Calculations with PBE, carried out in VASP 6.6.1, are used to find the biaxial strain in the (100) plane at which ZrO2 (Pca2_1) has a static permittivity of 32.8, to within 0.4. At settings other than 0, +1, +2 and +3 %, no runs could be done.

The search begins at +1 %, where the result is 30.4.

Being too low, the result calls for a change of setting whose direction is not yet known. The run at +2 % gives 33.0.

With 33.0 at +2 %, the target of 32.8 is met.

By interpolation between the runs, the setting that gives exactly 32.8 is about +1.92 %.